# Pressure required for a given density of states near the Fermi level of Sc (hcp)

Problem: find the pressure at which the density of states near the Fermi level of Sc (hcp) reaches 1.739 states/eV per atom within 0.009 states/eV per atom. The density of states near the Fermi level is calculated with PBEsol in Quantum ESPRESSO 7.5. Only the settings 0, 2, 4 and 6 GPa can be computed.

At 0 GPa the calculation yields 1.912 states/eV per atom. An extreme setting was used first and gave a value above the target. The search is thus confined to the settings on the opposite side, of which 4 GPa is taken next. It yields 1.786 states/eV per atom.

A straight line through the last two runs reaches the target at about 5.5 GPa. The nearest available setting is 6 GPa, which gives 1.737 states/eV per atom. The deviation from 1.739 states/eV per atom is within the tolerance. The search is complete after three runs.